This example shows how to search 10 crystals that contain aluminium for an elastic constant C11 of 316.72 GPa, to within 10.00 GPa, by calculating the elastic constant C11 of one candidate at a time with PBE in VASP. Before we begin, it helps to look at the formation energy of each candidate, known from earlier calculations.

| candidate | formation energy (eV/atom) |
|---|---|
| Al2SbP (P3m1) | -0.304 |
| ScAl2GaN4 (P4mm) | -1.008 |
| Al3As2N (I-4m2) | -0.485 |
| YAl2N3 (P-3m1) | -1.153 |
| AlGaIn2N4 (P-42m) | -0.357 |
| TiAlIr2 (P4/mmm) | -0.912 |
| La2AlRuO6 (P4/mmm) | -2.640 |
| AlGa3O6 (R3) | -2.108 |
| AlBSbP (R3m) | -0.095 |
| Al2In (CdI2 type) | 0.157 |

In earlier results for crystals that contain aluminium, the formation energy and the elastic constant C11 mostly move in opposite directions, with a higher formation energy going with a lower elastic constant C11. This tells us which candidate to pick. The first candidate is YAl2N3. Its elastic constant C11 comes out as 372.70 GPa. Since the value is too high, we look for a higher formation energy. TiAlIr2 has -0.912 eV/atom, and its result is 350.66 GPa. A straight line through the last two results puts the target at a formation energy of about -0.541 eV/atom. Of the crystals left, Al3As2N comes nearest, with -0.485 eV/atom, and it gives 169.79 GPa. Here the search finishes, and it has not turned up the crystal we wanted. Based on our results and on the rule used to choose candidates, a formation energy between -0.912 eV/atom and -0.485 eV/atom would be expected, but none of the candidates still untried has one. Of everything we computed, TiAlIr2's value of 350.66 GPa was the closest.